We want the biaxial strain in the (0001) plane at which the strain normal to the plane of Mg5Zn3O8 (R3m) reaches −0.357 %, within 0.040 %. Rigid-ion Morse calculations in LAMMPS answer this. Only a fixed set of settings is available: -1, -0.5, +0.5 and +1 %.

We start at +1 %. The result is −0.447 %. Here a crystal that is stretched in a plane usually gets thinner across it. Our result is too low, so −0.5 % is the sensible next step. It yields 0.230 %. The target lies between the results at −0.5 % and +1 %. So we try +0.5 %, between the two. It gives −0.224 %. The search ends without a match. Results for +0.5 % and +1 % bracket the target of −0.357 %, but both miss the tolerance. We report +1 % as the closest, at −0.447 %. Linear interpolation puts the target near +0.80 %.